This search finds the pressure for which the mean nearest-neighbour distance of LaCuO2 (R-3m) equals 1.9650 Å within 0.0030 Å. Calculations: CHGNet 0.3.0, the chgnet package. The available settings are 0, 4, 8 and 16 GPa. No other settings can be run.

We start at 0 GPa. The result is 1.9752 Å.

The current value is too high, and pressure usually brings the atoms closer together. We therefore try 4 GPa and get 1.9585 Å. We found no setting within the tolerance. The target of 1.9650 Å lies between the values for 0 GPa and 4 GPa. Of these, 4 GPa is closer, at 1.9585 Å. Interpolating between the two gives roughly 2.4 GPa.